This entry searches 11 crystals that contain gallium for a formation energy of 0.20 eV/atom, within 0.03 eV/atom. Each candidate is calculated in turn with PBE in Quantum ESPRESSO 7.5.

Earlier calculations give the volume per atom of each candidate. They are listed below.

| candidate | structure | volume per atom (Å³) |
|---|---|---|
| GaInP2 | R3m | 23.69 |
| Ga3In2Sb5 | R3m | 32.50 |
| AlGa5Bi6 | Cm | 33.40 |
| Al3GaO6 | R32 | 9.07 |
| GaBP2 | R3m | 16.12 |
| ScGaBN3 | P3m1 | 10.74 |
| GaAs | P4/mmm | 20.29 |
| Mn2GaFeC | P4/mmm | 10.95 |
| TaNbGaCo3 | P-6m2 | 13.23 |
| Ga2PN | R3m | 16.19 |
| Mn2Al2GaGe | P4mm | 14.97 |

For crystals that contain gallium, the volume per atom and the formation energy mostly rise together. Earlier results show this. The choice of the next candidate follows it.

First candidate: Mn2GaFeC, with a formation energy of -0.13 eV/atom. This is too low. A crystal with a larger volume per atom is next: Mn2Al2GaGe, with 14.97 Å³. It gives -0.20 eV/atom. The run for Mn2Al2GaGe went the wrong way. The volume per atom evidently does not settle the outcome by itself. With the value below the target, GaAs is chosen for its larger volume per atom of 20.29 Å³. It yields 0.18 eV/atom. This crystal is the one sought. The search ends.